# The biaxial strain in the (0001) plane at which AlBN2 (R3m) reaches a set strain normal to the plane

The target is a strain normal to the plane of -0.5 % for AlBN2 (R3m), with a tolerance of 0.1 %. The setting varied is the biaxial strain in the (0001) plane. Each run uses PBEsol in VASP. Calculations are available only at -1.6, -0.8, +0.8 and +1.6 %.

A first calculation at -0.8 % yields 0.2 %. A result that is too high calls for a change of setting. The change is chosen because a crystal that is stretched in a plane usually gets thinner across it. +1.6 % is taken next. It yields -0.5 %. The target of -0.5 % is reached within the tolerance. The search ends after two runs.